Among 16 crystals that contain iodine, the search looks for one whose band gap comes to 1.68 eV, give or take 0.10 eV, calculating candidates one by one with HSE06@PBE in GPAW 26.7.0. The crystal structures used here had previously been brought to equilibrium with r2SCAN.

The table below lists the mean atomic mass of each candidate, which is already known.

| candidate | structure | mean atomic mass (u) |
|---|---|---|
| KIO3 | R3m | 42.80 |
| CsGeI2Br | Pmmm | 107.85 |
| Cs6S2ICl | P-6m2 | 102.39 |
| CsPbICl2 | P4/mmm | 107.58 |
| LiBiI4 | Imma | 120.59 |
| SrI2 | fluorite | 113.81 |
| Cs2ZrI3Br3 | R3m | 108.61 |
| Ba2HI2F | P2_1/m | 91.41 |
| Li2IBr | P4/mmm | 55.17 |
| Cs2PtI6 | Fm-3m | 135.81 |
| RbCdI3 | P6_3mc | 115.72 |
| KBaI3 | P4/mbm | 111.43 |
| Rb6IBr5 | C2/m | 86.60 |
| Cs2AgBiI4Br2 | I4/mmm | 125.01 |
| AgI | rock salt | 117.39 |
| CsAuI3 | I4/mmm | 142.12 |

Earlier results for crystals that contain iodine offer a useful guide: among them, a higher mean atomic mass mostly goes with a smaller band gap. That pattern shapes the choice of which candidate to try.

For KIO3, the first crystal tried, the result is 3.49 eV. The value lies above the target. A higher mean atomic mass is needed, and Ba2HI2F, with 91.41 u, gives 4.44 eV. The result for Ba2HI2F moved away from the target, against the rule of thumb, so the mean atomic mass is evidently not all that counts. The search goes on. Since the value is above the target, the search moves to a crystal with a higher mean atomic mass, namely CsAuI3 (142.12 u), which gives 1.14 eV. Drawing a straight line through the two latest results suggests a mean atomic mass of roughly 133.82 u. The nearest remaining candidate is Cs2PtI6, at 135.81 u, which yields 1.27 eV. A linear estimate places the target at a mean atomic mass of around 115.91 u, so the next candidate is RbCdI3, whose mean atomic mass is 115.72 u. It gives 2.76 eV. On a linear estimate from the last two results, the target lies at a mean atomic mass near 130.28 u. Cs2AgBiI4Br2, with 125.01 u, is the closest of the remaining crystals and gives 1.59 eV. The result sits close enough to the target to settle the matter, and the search ends with this crystal after six runs.